Search for a target ionisation energy among films with (11-20) faces

Using PBE+D3(BJ) in CP2K, I went through 13 films with (11-20) faces one at a time to find one with an ionisation energy of 5.257 eV, allowing 0.060 eV. The structures were not relaxed in these runs, as that had already been done with PBEsol.

Earlier calculations had given the band gap for every candidate, listed below.

| candidate | crystal structure | film | band gap (eV) |
|---|---|---|---|
| MgZnO2(11-20) | – | 8 Å, Zn at the surface | 2.0 |
| Ga2InAs2P(11-20) | P3m1 | 6.1 Å | 0.4 |
| Zn2SeS(11-20) | R3m | 7.8 Å | 2.2 |
| NaSbTeSe(11-20) | R3m | 8.4 Å | 1.0 |
| SiC3(11-20) | R3m | 4.2 Å | 0.5 |
| InGaZnO4(11-20) | R3m | 5.0 Å | 1.2 |
| Al2PN(11-20) | R3m | 5.2 Å | 0.8 |
| CdZnS2(11-20) | R3m | 7.9 Å | 2.1 |
| Al2Ga2SbAs3(11-20) | R3m | 10.2 Å | 0.5 |
| CuCl(11-20) | wurtzite | 7.5 Å | 1.4 |
| In2SbAs(11-20) | P3m1 | 8.9 Å | 1.0 |
| Cd2AsCl(11-20) | R3m | 8.8 Å | 0.9 |
| InCuSe2(11-20) | P3m1 | 8.1 Å | 0.7 |

I relied on a trend seen in earlier results for films with (11-20) faces: a larger band gap mostly came with a higher ionisation energy.

The search began with MgZnO2(11-20), for which I got 5.488 eV.

That was too high, so I took a crystal with a smaller band gap next: CuCl(11-20), with a band gap of 1.4 eV. It gave 5.278 eV.

That matched the target of 5.257 eV within the tolerance, which made this crystal the answer.